Among 11 crystals that contain nitrogen, I looked for one with a band gap of 6.09 eV, give or take 0.20 eV. Each candidate was calculated separately with PBE0@PBE in GPAW 26.7.0. Structural relaxation was done separately, with rVV10, before any of these values were calculated. These are the candidates, along with their mean atomic mass, which is already known:

| candidate | structure | mean atomic mass (u) |
|---|---|---|
| AlB3N4 | C2/m | 14.4 |
| BN | P-6m2 | 12.4 |
| AlB3As2N2 | Pmm2 | 29.7 |
| AlB5N6 | P-62m | 13.8 |
| AlN | P-6m2 | 20.5 |
| AlBN2 | Amm2 | 16.5 |
| BN | rock salt | 12.4 |
| BN | P6_3/mmc | 12.4 |
| Ge2BrN | Pmn2_1 | 59.8 |
| BN | R3m | 12.4 |
| Al5BN6 | P-62m | 19.1 |

The earlier results for crystals that contain nitrogen point to a trend: a higher mean atomic mass mostly goes along with a smaller band gap. That's what guides the choice here.

The first candidate is BN (P-6m2), and its band gap comes out at 6.37 eV. Too high. Moving to a higher mean atomic mass, the next candidate is AlB3N4 (14.4 u), which gives 4.79 eV. Since the result is below the target, I picked a crystal with a lower mean atomic mass, AlB5N6 with 13.8 u, and got 5.91 eV. It's within the tolerance, so this is the one. Total: three runs.